The biaxial strain in the (11-20) plane is varied until the minimum direct gap of SiO2 (P6_322) comes to 5.483 eV, within 0.005 eV. The runs use PBE+D3 in VASP. The crystal structures were relaxed beforehand with PBE. The search is limited to the settings -0.75, 0, +0.75 and +1.5 %, since runs are possible there and nowhere else.

Starting at +1.5 %, the calculation gives 5.411 eV.

An end setting was tried first, and the value it gave lies below the target. The remaining candidates are therefore all on one side. +0.75 % is next and yields 5.459 eV.

The value moved toward the target without reaching it. The next run is further along, at 0 %, and gives 5.485 eV.

That meets the target within the tolerance, so the search finishes with three runs.